This entry seeks, among 10 crystals that contain oxygen, one with an effective electron mass of 0.26 mₑ, within 0.02 mₑ. The effective electron mass is calculated for one candidate at a time with rev-vdW-DF2 in CP2K 2026.2. Relaxed structures served as input, obtained beforehand with r2SCAN. Each candidate's band gap, taken from earlier calculations, is shown in the following table.

```
candidate          structure  band gap (eV)
Sr2AlBiO6              Fm-3m          0.473
Sr2Ca2As2O              Cmm2          1.157
Ba2ZrTiO6              Fm-3m          2.285
In2Ge2O7               Fd-3m          1.329
Ba3ZrTi2O9              Pmm2          2.083
GeSnO4                  Pnc2          1.321
Mg4SiGeO8               P3m1          3.999
Si3GeO8                   C2          4.750
BaTiO3      cubic perovskite          1.713
MgSc4ZnO8              F-43m          3.525
```

The choice is guided by earlier results for crystals that contain oxygen: those with a larger band gap mostly have a larger effective electron mass.

1. A first calculation, for Si3GeO8, yields 0.57 mₑ.
2. Since the result exceeds the target, Ba2ZrTiO6 follows, its band gap being smaller at 2.285 eV. The result is 0.58 mₑ.
3. The rule of thumb fails for Ba2ZrTiO6, whose result moved away from the target. The search continues with this in mind, as band gap is not all that matters. With the result too high, Sr2AlBiO6 is chosen for its smaller band gap of 0.473 eV. It returns 0.18 mₑ.
4. Joining the two latest results by a straight line points to a band gap of roughly 0.835 eV. Sr2Ca2As2O, with 1.157 eV, is nearest among those left and yields 0.27 mₑ.

This crystal matches the target of 0.26 mₑ and is the one that was looked for. The search ends after four runs.